# Finding the pressure that gives LiZnPS4 (I-4) a chosen minimum direct gap

The task was to set the pressure so that LiZnPS4 (I-4) had a minimum direct gap of 4.164 eV, within 0.010 eV. Calculations with HSE06 in Quantum ESPRESSO answered it. We did not relax the structures here. That had been done earlier with PBEsol. We could run the calculations at 0, 1.5, 3 and 4.5 GPa and at no other settings.

The first run was at 3 GPa. It gave 4.094 eV. The value lay below the target. One run could not tell us which way to move. At 4.5 GPa, we got 4.023 eV. We drew a straight line through the last two results. It hit the target near 1.5 GPa. We ran the closest setting, 1.5 GPa, and got 4.167 eV. That met the tolerance. The search was over after three runs.